**Search over the biaxial strain in the (010) plane for a target volume per atom in Co3Rh (Cmmm)**

At which biaxial strain in the (010) plane does Co3Rh (Cmmm) attain a volume per atom of 12.05 Å³ (tolerance 0.01 Å³)? This is addressed with PBE calculations performed in VASP 6.6.1. Calculations are available only at the following settings: -0.8, 0, +0.8 and +1.6 %.

At 0 %, the initial calculation yields 11.91 Å³.

It is known that stretching a crystal usually gives it more volume. As the value so far is too low, the search moves to +1.6 %, which gives 12.05 Å³. This meets the target of 12.05 Å³ within tolerance, and the search stops.